### Finding the pressure at which Ba2ZrTiO6 (P4/mmm) reaches a target band gap

At which pressure does the band gap of Ba2ZrTiO6 (P4/mmm) reach 1.98 eV, within 0.01 eV? Calculations with PBE in FLEUR should answer this. The crystal structures were relaxed beforehand with PBEsol. The available settings are 0, 2, 4, 6 and 8 GPa, and no others.

At 4 GPa, the result is 1.94 eV.

That falls short of the target. A second run at 8 GPa should show the direction, and it gives 1.98 eV. Close enough to the target of 1.98 eV. The search ends after two runs.